## On the biaxial strain in the (110) plane required for a prescribed basal-plane lattice thermal conductivity at 300 K of Mg2NF (I4_1/amd)

At which biaxial strain in the (110) plane does the basal-plane lattice thermal conductivity at 300 K of Mg2NF (I4_1/amd) attain 14.95 W/(m K), within a tolerance of 0.10 W/(m K)? This question is addressed by PET-OMat-S calculations in UPET. The set of settings at which runs were possible comprises -2, -1, 0, +1 and +2 % and no others.

We begin at 0 %, which gives 14.58 W/(m K). The result falls short of the target. As the direction of the dependence is not yet known, a further run at +1 % is performed, yielding 13.22 W/(m K). The direction proved wrong. A run at -1 %, on the opposite side, gives 14.93 W/(m K). This falls within the tolerance, and the search is accordingly concluded.